# Choosing the strain along [001] under uniaxial stress at which Si2C3 (I-4m2) attains a required uniaxial stress

At which strain along [001] under uniaxial stress does the uniaxial stress of Si2C3 (I-4m2) reach -5.0 GPa, to within 1.0 GPa? Calculations with PBEsol in Quantum ESPRESSO are used to find out. Runs are possible at -2.4, -1.2, +1.2 and +2.4 % and at no other settings.

At +1.2 %, the starting point, the result is 5.1 GPa. As things stand the result is too high. We know that more stretching needs more tensile stress, and this points towards -2.4 %. That setting gives -9.8 GPa.

A straight line through the last two runs reaches the target at about -1.2 %. The nearest available setting is -1.2 %, which gives -5.0 GPa. The value lies inside the tolerance, so the search finishes with three runs.